We want the biaxial strain in the (001) plane at which ZrHf4N5 (I4/m) has a density of 13.04 g/cm³, with a tolerance of 0.03 g/cm³. Each run is a PET-OMAD-S calculation in UPET 0.3.1. For this question, the set of allowed settings is fixed: -1.6, -0.8, 0, +0.8 and +1.6 %.

We start at 0 %. The result is 12.69 g/cm³. At this point the result is too low. It is known that stretching a crystal usually lowers its density. Applying this, the next setting is -0.8 %, and the run gives 12.86 g/cm³. A linear estimate from the last two runs puts the target near -1.65 %. We use the closest available setting, -1.6 %. It gives 13.04 g/cm³. The value is close enough to the target of 13.04 g/cm³, so no further run is needed.